What pressure brings the lattice parameter a of TiO2 (P4_2/mnm) to 4.5701 Å? We accept anything within 0.0040 Å and find it with PBEsol calculations in Quantum ESPRESSO. Keep in mind that runs are possible only at 0, 3, 6 and 12 GPa, and at no other setting.

First we try 0 GPa. The result is 4.5941 Å. The result is too high. It helps to recall that pressure usually shortens the lattice parameters. Following that, we try 6 GPa, which gives 4.5469 Å. Putting a straight line through the last two results puts the target at roughly 3.1 GPa. The closest setting is 3 GPa, and there we get 4.5693 Å. We can stop here. The run at 3 GPa gives 4.5693 Å, close enough to 4.5701 Å, and the search took three runs.